Adjusting share of P replaced by Sb to reach a set volume per atom in GaAlP2 (P3m1)

Runs with PET-OMAD-S in UPET were made to find the share of P replaced by Sb at which GaAlP2 (P3m1) had a volume per atom of 21.951 Å³, within 0.400 Å³. Runs were possible only at the following settings: 0, 25, 50, 75 and 100 %.

The search began at 100 %, which gave 28.823 Å³. A value that was too high came from the first run, which had used the setting at the end of the range. The search therefore continued with 50 % on the only side left, and this run gave 24.401 Å³.

Following a straight line through the last two points, the target was expected at about 22 %. The next run, at 25 %, gave 22.189 Å³. The result lay close enough to the target of 21.951 Å³, so the search stopped here.